Finding the strain along [010] under uniaxial stress that gives Al2Ga2SbAs3 (Amm2) a chosen mean nearest-neighbour distance

The goal here is to find the strain along [010] under uniaxial stress at which Al2Ga2SbAs3 (Amm2) has a mean nearest-neighbour distance of 2.484 Å, within 0.001 Å. We answer this with PBEsol, using the unnamed plane-wave code. The runs can only be made at the following settings: -0.75, 0, +0.75 and +1.5 %.

We start at -0.75 %. This gives 2.475 Å. To correct a value that is too low, we use the fact that stretching a crystal usually moves its atoms apart. This leads to 0 %, and the run gives 2.479 Å.

The last two runs define a straight line, which crosses the target at about +0.94 %. At +0.75 %, the nearest available setting, the result is 2.484 Å. Since this is close enough to 2.484 Å, the search is complete.